This record follows a search for the biaxial strain in the (001) plane that brings the Fermi velocity of IrRuSiGe (P4mm) to 4.60 ×10⁵ m/s, within 0.07 ×10⁵ m/s. All runs used PBEsol in VASP. Keep in mind that runs exist for -1, -0.5, 0, +0.5 and +1 % only.

The first run, at 0 %, gives 5.00 ×10⁵ m/s.

The result is above the target. A single run does not tell us the direction, so a second one follows at +1 %, giving 4.34 ×10⁵ m/s.

A straight line through the last two runs reaches the target at about +0.61 %. The nearest setting available is +0.5 %, which gives 4.64 ×10⁵ m/s.

The result lies within the tolerance, and no further runs are needed.